**Screening crystals of space group R-3m for a target longitudinal speed of sound**

This workflow searches 11 crystals of space group R-3m for a longitudinal speed of sound of 6.87 km/s, accepting results within 0.20 km/s. Each candidate is calculated in turn with MACE-MPA-0 in MACE. The mean nearest-neighbour distance of each candidate is known from earlier calculations and is listed below.

```
candidate  mean nearest-neighbour distance (Å)
RbKSn2O3                                  2.38
RbBiSe2                                   3.12
Ge4SnSe5                                  2.85
Zr7Co6                                    2.65
AuPO2                                     2.09
Zr2HfSiO8                                 2.07
GaIn4N5                                   2.29
LiGa4Fe6                                  2.47
YSc2Al2N5                                 2.18
Hf3Si3N8                                  1.90
Hf5B4N                                    2.39
```

For crystals of space group R-3m, earlier calculations indicate that a lower longitudinal speed of sound mostly accompanies a larger mean nearest-neighbour distance. The candidates are ranked accordingly. The first candidate is LiGa4Fe6, with a calculated longitudinal speed of sound of 5.05 km/s. The result lies below the target. We therefore move to a smaller mean nearest-neighbour distance and try AuPO2 (2.09 Å), which gives 4.01 km/s. Unexpectedly, AuPO2 moves the result away from the target, indicating that more than the mean nearest-neighbour distance is at work. Further candidates are therefore calculated. As the value falls short of the target, a crystal with a smaller mean nearest-neighbour distance is chosen next. This is Hf3Si3N8, at 1.90 Å, and the result is 7.42 km/s. Linear estimate for the mean nearest-neighbour distance at the target: about 1.93 Å. Nearest remaining candidate: Zr2HfSiO8, at 2.07 Å, giving 6.96 km/s. That matches the target within the tolerance, and the search stops.